This section determines the strain along [0001] under uniaxial stress for which Al3GaO6 (R3) attains a mean nearest-neighbour distance of 1.8753 Å, to within 0.0008 Å, using PBEsol calculations in VASP. For this question, the available settings are 0, +1.5, +3 and +4.5 %. Runs at any setting in between cannot be made.

As a starting point, a run at 0 % yields 1.8731 Å.

So far the value is too low. Since stretching a crystal usually moves its atoms apart, the next setting should lie on the side that corrects this, and +1.5 % was chosen. It gave 1.8770 Å. Since the target of 1.8753 Å falls between the results for 0 % and +1.5 %, and these are neighbouring settings, no setting in between is available to try. Neither result is within the tolerance, so the search stops here. The better of the two is +1.5 %, with 1.8770 Å, and interpolating linearly gives about +0.8 % as the point where the target would be met.